**Finding the share of Ga replaced by Al that gives LuGa3O6 (Cm) a chosen density**

We want to know at which share of Ga replaced by Al the density of LuGa3O6 (Cm) comes to 5.88 g/cm³, allowing a deviation of 0.07 g/cm³. Calculations with MACE-MPA-0+D3(BJ) in MACE 0.3.16 give the answer. Calculations are available at 0, 33.3, 66.7 and 100 % and at no other settings.

We start at 33.3 %. This gives 6.41 g/cm³.

The result lies too high. One point alone does not show the trend, so we add a run at 66.7 %, which yields 5.85 g/cm³.

This is within the tolerance, so the search ends after two runs.